For SiO2 (rutile), I want to know at which thickness of a film with (001) faces the electron affinity equals 3.773 eV to within 0.030 eV. I run VASP 6.6.1 with r2SCAN+rVV10 at a series of settings to find out. I did not relax the structures in this step. They come from an earlier relaxation with r2SCAN. For this question I am limited to the settings 4, 6.7, 9.4 and 12.1 Å, and I cannot place runs between them.

At 12.1 Å I get 3.677 eV.
First run: extreme setting, value too low. Remaining settings lie on one side. Run at 6.7 Å gives 3.992 eV.
The runs at 6.7 Å and 12.1 Å lie on either side of the target. At 9.4 Å, between the two, I get 3.753 eV.
That is close enough to the target of 3.773 eV, and the search ends here.